The question was at which shear strain between [001] and [110] the band gap of BaTiO3 (cubic perovskite) would reach 2.602 eV, within 0.006 eV. Calculations with mBJ in VASP were used to answer it. Relaxation of the crystal structures had been carried out earlier, with PBE. Only the settings 0, +1.2, +2.4 and +3.6 % were open to calculation.

Starting at 0 %, the calculation gave 2.620 eV.

The first run used the extreme setting at one end of the available range, and its value was already too high. Only settings on one side of it could therefore bring the value down, and the next run used +1.2 %, which gave 2.589 eV.

Although the target of 2.602 eV lay between the results of the adjacent settings 0 % and +1.2 %, neither result fell within the tolerance. +1.2 % came closest, giving 2.589 eV. Interpolating linearly between the two results, the target would have been reached at about +0.7 %.